We look for a crystal among 10 crystals that contain silicon whose extinction coefficient at 589 nm is 1.13, to within 0.10. Each candidate is calculated in turn, using PBEsol in VASP. The table below gives the band gap of each candidate, taken from earlier calculations.

| candidate | structure | band gap (eV) |
|---|---|---|
| ZnSiO3 | R3c | 3.7 |
| CdCu2SiTe4 | I-4 | 0.3 |
| CdSiP2 | P-4m2 | 0.4 |
| Nb5Si3 | P6_3/mcm | 0.0 |
| Ca6SiSnO2 | P4/mmm | 0.0 |
| Cd2Si | antifluorite | 0.0 |
| CuSiSbS | R3m | 0.2 |
| MgSiO3 | R-3 | 6.0 |
| SiC | zinc blende | 1.2 |
| CdCu2SiTe4 | Aem2 | 0.2 |

Among crystals that contain silicon, a larger band gap mostly goes with a lower extinction coefficient at 589 nm. The search uses this rule to choose the next candidate.

The calculation for CdCu2SiTe4 (I-4) comes first. It yields 1.01. This is too low. A crystal with a smaller band gap is next: CuSiSbS, with 0.2 eV. It gives 1.06. This is the crystal that was looked for. No further candidates need to be checked.